AlIn2Cu3O6 (C2/m): finding the biaxial strain in the (001) plane that gives a target band gap

To find the biaxial strain in the (001) plane at which AlIn2Cu3O6 (C2/m) has a band gap of 0.60 eV, within 0.01 eV, a series of PBEsol calculations was run in the unnamed plane-wave code. Runs can be performed at 0, +1, +2 and +3 %, and at no settings in between.

The search begins at +2 %, with a result of 0.53 eV.

This is too low, and a single run does not show which direction to go, so a second run is made at +1 %. It gives 0.60 eV. The result lies within the tolerance, and the search is complete after two runs.